The task is to find the thickness of a film with (100) faces at which the electron affinity of SrS3 (Aea2) reaches 2.828 eV, within 0.001 eV. This is determined by calculations with HSE06 in VASP. Settings other than 6.7, 10.1, 13.5 and 16.9 Å cannot be run.

A first calculation at 16.9 Å yields 2.825 eV.
The first run used a setting at one end of the range, and its result was too low. Only settings on one side of it remain, so 10.1 Å is run next. It gives 2.946 eV.
The target is bracketed by 10.1 Å and 16.9 Å. A run at 13.5 Å, which lies between the two, gives 2.828 eV.
The result is within the tolerance, so no further runs are needed. Total: three runs.